Using r2SCAN in VASP 6.6.1, we search for the biaxial strain in the (001) plane that gives Pt4Si3Ge (Pm) an in-plane stress of 5.05 GPa, within 0.60 GPa. Only the settings -3, -1.5, +1.5 and +3 % were available for the calculations.

Our first run is at +1.5 %, and it comes out at 3.73 GPa.

The value so far is too low. Since more stretching needs more tensile stress, the next setting should lie on the side that corrects this, so we try +3 %, which gives 6.77 GPa.

Neither +1.5 % nor +3 % brings the result within the tolerance, although the target of 5.05 GPa lies between the two, and no setting sits between them. The best we can do is +1.5 %, which gives 3.73 GPa. Drawing a straight line between the two results, the target would be reached at about +2.2 %.